This memo reports a search for the biaxial strain in the (11-20) plane at which Mg2SeS (R-3m) has a mean nearest-neighbour distance of 2.574 Å, to within 0.004 Å. All runs use PBEsol in the unnamed code. Runs are available only at -2.4, -1.2, 0, +1.2 and +2.4 %.

Starting at 0 % yields 2.641 Å. Current result: too high. It is known that stretching a crystal usually moves its atoms apart. That points to -1.2 %, which gives 2.608 Å. The next setting comes from a straight line through the last two runs, which hits the target at roughly -2.4 %. Nearest available is -2.4 %, with 2.575 Å. Since this is within tolerance, the search ends after three runs.